At which biaxial strain in the (0001) plane does the volume per atom of Li2TaNbO6 (R3) reach 11.25 Å³, within 0.03 Å³? Calculations with PET-MAD-S 1.6 in UPET are used to answer this. Calculations are available at 0, +1, +2 and +3 % and at no other settings.

A first calculation is made at 0 % and returns 11.08 Å³. It is known that stretching a crystal usually gives it more volume. Given a value that is too low, the search turns to +1 %, where the result is 11.27 Å³. Here the result agrees with the target of 11.25 Å³ to within the tolerance, and the search closes after two runs.